Calculations with PBEsol+D3 in PySCF 2.15.1 were used to determine the strain along [100] under uniaxial stress at which Al3InAs2P2 (Pmm2) attains a band gap of 1.242 eV, within 0.010 eV. Structural relaxation had been carried out beforehand with r2SCAN. Within this study, runs can be made at -1.6, -0.8, 0, +0.8 and +1.6 % and at no other setting.

We started at 0 %, which gives 1.105 eV.

This is too low. Since one run does not show which direction to take, a second run was made at +1.6 %, giving 1.236 eV.

Since this result is within the tolerance, no further runs were needed. In total, the search took two runs.